Tuning the mean nearest-neighbour distance of CsSnI3 (cubic perovskite) through the strain along [001] under uniaxial stress

At which strain along [001] under uniaxial stress does the mean nearest-neighbour distance of CsSnI3 (cubic perovskite) reach 3.4313 Å, within 0.0010 Å? Calculations with PBE in CP2K should answer this. The choice is limited to -1.6, -0.8, 0, +0.8 and +1.6 %. Settings in between can't be run.

The first run, at 0 %, gives 3.4266 Å. So far the result is too low. We know that stretching a crystal usually moves its atoms apart. That points to +0.8 %, which gives 3.4290 Å. The last two runs, joined by a straight line, point to about +1.57 %. So the next run is at +1.6 %, the nearest setting available, and it gives 3.4314 Å. That matches 3.4313 Å within the tolerance, so no more runs are needed.